Picking out one of the crystals of space group R3m by its mean nearest-neighbour distance

The question is which of 11 crystals of space group R3m has a mean nearest-neighbour distance of 2.811 Å, within 0.020 Å. The mean nearest-neighbour distance is calculated for one candidate at a time with PBE in Quantum ESPRESSO. The table below gives the mean atomic mass of each candidate, which is already available.

| candidate | mean atomic mass (u) |
|---|---|
| AlIn3N4 | 53 |
| Mg2Cd2Te3Se | 92 |
| V2MnCoSb2 | 77 |
| V2MnCoAs2 | 61 |
| Ga4BAs5 | 66 |
| Cs2IrI3Cl3 | 105 |
| CdZnS2 | 60 |
| Ga2BiSb | 118 |
| HfTi3NbN5 | 49 |
| Cd5Te2S3 | 91 |
| V2MnCoP2 | 46 |

Since earlier results for crystals of space group R3m show that a higher mean atomic mass mostly comes with a larger mean nearest-neighbour distance, that relation is used to decide which candidate to try.

1. Starting with Ga4BAs5, the calculation gives 2.377 Å.
2. Being too low, this calls for a candidate with a mean atomic mass that is higher. Cs2IrI3Cl3, at 105 u, gives 2.806 Å.

This crystal fits the requirement, so no further candidates need to be checked.